## Picking a crystal by its change in volume per atom from gold-doped crystals that contain platinum

Here the search runs over crystals, not settings: 10 gold-doped crystals that contain platinum, each calculated in turn with PBE in Quantum ESPRESSO, until one has a change in volume per atom of 0.47 % within 0.02 %. Earlier calculations give the distance to the site's neighbours of each candidate:

```
candidate   crystal structure                                                                 defect  mean distance to neighbours (Å)
BaPtSi                  P2_13                                             Au-doped, cell of 24 atoms                            2.502
Pt2Rh               CdI2 type   Au-doped, +1.5% biaxial strain in the (0001) plane, cell of 27 atoms                            2.815
TiPtSi           half-Heusler                                             Au-doped, cell of 24 atoms                            2.602
TiPtGe           half-Heusler                                             Au-doped, cell of 24 atoms                            2.644
PtIr3                    Cmmm                                             Au-doped, cell of 32 atoms                            2.781
PtSb                NiAs type                                             Au-doped, cell of 32 atoms                            2.858
Hf2NiPtGe2              P-4m2                                             Au-doped, cell of 24 atoms                            2.704
Na2Pt                    Cmcm  Au-doped, +1.5% biaxial strain in the (10-10) plane, cell of 24 atoms                            3.213
Pt                        fcc                                             Au-doped, cell of 27 atoms                            2.818
PdPt3Si4                   Pm                                             Au-doped, cell of 32 atoms                            2.744
```

Among gold-doped crystals that contain platinum, a larger distance to the site's neighbours mostly goes with a smaller change in volume per atom, according to earlier results. This helps us choose.

The calculation for Au-doped PtSb, the first candidate, gives 0.78 %.

Since the value is too high, the next candidate has a larger distance to the site's neighbours: Au-doped Na2Pt with 3.213 Å, giving 0.48 %.

That matches 0.47 % closely enough, and we have found our crystal.